## A step-by-step screen of crystals that contain nitrogen for a wanted density

Suppose we need a crystal with a density of 5.01 g/cm³, within 0.20 g/cm³, and we have 8 crystals that contain nitrogen to choose from. The density is calculated with PET-OMAD-S in UPET, one candidate at a time. To guide the search, we use the mean atomic mass, which is already known for every candidate and is listed in the following table.

| candidate | structure | mean atomic mass (u) |
|---|---|---|
| ZrHf2C2N | P3m1 | 81.0 |
| La2Sc2Ga2InN7 | Imm2 | 51.4 |
| TiRuMo2N2 | Imm2 | 61.5 |
| TaV2CN2 | Amm2 | 53.8 |
| HfTiSi4N8 | Pm | 32.2 |
| ZrHfN | Pmn2_1 | 94.6 |
| InAlN2 | P-6m2 | 42.5 |
| Li2PbPN | P4/mmm | 53.2 |

We can let earlier results guide the search. Among crystals that contain nitrogen, those with a higher mean atomic mass have mostly also shown a higher density.

A first calculation for La2Sc2Ga2InN7 gives 6.63 g/cm³. The result is too high. Following our rule, we turn to InAlN2, which has a lower mean atomic mass of 42.5 u, and obtain 5.61 g/cm³. Estimate by straight line: mean atomic mass ≈ 37.3 u. Next HfTiSi4N8 (32.2 u): 4.53 g/cm³. At this point the search has come to an end without a match. Judging from the results so far and the rule that guided the search, the crystal we are looking for should have a mean atomic mass between 32.2 u and 42.5 u. However, none of the candidates we have not yet tried falls in that range, so there is nothing left to test. The closest result we obtained was that of HfTiSi4N8, at 4.53 g/cm³, after three runs in total.